This search covers 10 crystals that contain sulfur. We seek a band gap of 0.80 eV within 0.10 eV. Each candidate is calculated in turn with TASK in GPAW 26.7.0. The structures come from an earlier relaxation with PBEsol. The mean atomic mass is known for every candidate. It is listed below.

```
candidate        structure  mean atomic mass (u)
Cd6SeS5               P3m1                 76.14
AlAgS2               I-42d                 49.74
Au2HgSiTe3S             Cm                129.68
BeCd2SeS2             Imm2                 62.82
GePb2S3              P-3m1                 97.20
Be2GaCuS4            I-42m                 34.94
FeSeS             P2_12_12                 55.63
K2S           antifluorite                 36.75
ZnCd2SeS2             Imm2                 72.22
Cd2Hg8TeSeS8            Pm                114.63
```

This trend holds for crystals that contain sulfur in earlier results: a higher mean atomic mass mostly means a smaller band gap. It guides the next choice. We start with K2S. It gives 5.14 eV. Too high, so a crystal with a higher mean atomic mass is tried: Au2HgSiTe3S, at 129.68 u, which gives 0.62 eV. A straight line through the last two results puts the target at a mean atomic mass of about 125.98 u. Of the remaining candidates, Cd2Hg8TeSeS8 comes nearest, at 114.63 u. It gives 0.00 eV. Cd2Hg8TeSeS8 breaks the rule of thumb. Its result lies further from the target. Other factors besides mean atomic mass matter. The search continues. Since the value is too low, we try Cd6SeS5. Its mean atomic mass of 76.14 u is lower. The result is 2.23 eV. By a straight line through the last two points, the target lies near a mean atomic mass of 100.82 u. We take GePb2S3, with 97.20 u, and obtain 0.80 eV. The tolerance is met. The search is complete after five runs.